Picking a crystal from crystals of three elements by its longitudinal speed of sound

In this example we had 15 crystals of three elements and wanted to find one with a longitudinal speed of sound of 7.5 km/s, within 0.2 km/s. We calculated the longitudinal speed of sound with PBEsol in Quantum ESPRESSO 7.5, one candidate at a time. The mean atomic mass of each candidate was known beforehand and is listed below.

<table>
<tr><th>candidate</th><th>mean atomic mass (u)</th></tr>
<tr><td>W3PN2 (R32)</td><td>101.75</td></tr>
<tr><td>HfSnC2 (P-4m2)</td><td>80.31</td></tr>
<tr><td>GaAlAs2 (I-42d)</td><td>61.64</td></tr>
<tr><td>PtIrSi (half-Heusler)</td><td>138.46</td></tr>
<tr><td>NaLiSe (half-Heusler)</td><td>36.30</td></tr>
<tr><td>TaVN2 (P-6m2)</td><td>64.98</td></tr>
<tr><td>Al2GaP3 (P3m1)</td><td>36.10</td></tr>
<tr><td>TaW2N3 (R32)</td><td>98.44</td></tr>
<tr><td>MgZn3O4 (P-43m)</td><td>35.56</td></tr>
<tr><td>YInAg2 (Heusler)</td><td>104.87</td></tr>
<tr><td>MgZnO2 (P4/nmm)</td><td>30.42</td></tr>
<tr><td>Ba3SrCl8 (Pm-3m)</td><td>65.27</td></tr>
<tr><td>Si4GeC3 (P-43m)</td><td>27.63</td></tr>
<tr><td>TiGeO4 (Cmmm)</td><td>30.75</td></tr>
<tr><td>Sr2FeH6 (Fm-3m)</td><td>26.35</td></tr>
</table>

Among crystals of three elements, a higher mean atomic mass had mostly gone together with a lower longitudinal speed of sound in earlier results. This pattern helped us decide which candidate to try.

As the first candidate we took PtIrSi. The result was 5.0 km/s. Too low. We moved to a crystal with a lower mean atomic mass and chose HfSnC2, at 80.31 u. Its result was 5.0 km/s. The result was below the target. We therefore picked Si4GeC3, with a lower mean atomic mass of 27.63 u, and got 9.1 km/s. A straight line through the last two results gave about 48.19 u for the mean atomic mass we needed. The closest candidate still available was NaLiSe, at 36.30 u, and it gave 4.1 km/s. From a linear estimate through the last two points, the target lay near a mean atomic mass of 30.40 u. The nearest candidate left was MgZnO2, with 30.42 u. Its result was 7.5 km/s. Its result fell within the tolerance of the target, and we ended the search after five runs.